For GaAs (wurtzite), which thickness of a film with (10-10) faces gives a band gap of 1.241 eV, within 0.070 eV? We answer this with calculations in GPAW, using GLLB-SC. Before these calculations, the structures were relaxed with PBE. Calculations can be run only at the following settings: 3.5, 7, 10.6 and 14.1 Å.

Starting at 10.6 Å, we obtain 1.530 eV. The value is too high. A single run cannot tell us in which direction to move, so we try 7 Å next, which gives 1.826 eV. The last step went the wrong way, so the next run is at 14.1 Å, on the other side. It gives 1.275 eV. Since this is close enough to 1.241 eV, the search ends at this point.